**Finding the pressure that gives Pd (fcc) a chosen lattice parameter a**

Sought: the pressure at which Pd (fcc) has a lattice parameter a of 3.9069 Å, within 0.0060 Å. Calculations with PET-OMat-S in UPET 0.3.1. Of all settings, only 0, 5, 10 and 20 GPa can be used for runs.

At 0 GPa: 3.9432 Å.

Current value: too high. Because pressure usually shortens the lattice parameters, the search moves to 5 GPa and obtains 3.9048 Å.

The search is complete after two runs, as this result lies within tolerance.